For 9 crystals of space group P3m1, the shear modulus is computed one by one with LDA using VASP, until a value of 32 GPa within 4 GPa is found. The table below lists the candidates together with their mean nearest-neighbour distance, as obtained in earlier calculations.

| candidate | mean nearest-neighbour distance (Å) |
|---|---|
| ScAlInN3 | 2.15 |
| MgZnSe2 | 2.45 |
| LuInN2 | 2.15 |
| AlGa2N3 | 1.91 |
| MgHgSe2 | 2.58 |
| MgCdSe2 | 2.57 |
| YGaN2 | 2.00 |
| Zn3TeS2 | 2.34 |
| Cd6SeS5 | 2.51 |

The choice is guided by earlier results for crystals of space group P3m1, in which the shear modulus is mostly lower where the mean nearest-neighbour distance is larger. For MgHgSe2, the first candidate, a shear modulus of 14 GPa is calculated. The value falls short of the target. Next, Cd6SeS5 is chosen for its smaller mean nearest-neighbour distance (2.51 Å), and 18 GPa is obtained. By a straight line through the last two points, the target lies near a mean nearest-neighbour distance of 2.26 Å. Zn3TeS2, with 2.34 Å, comes closest and gives 32 GPa. This crystal is accordingly taken as the one that was looked for, and no further crystals are examined.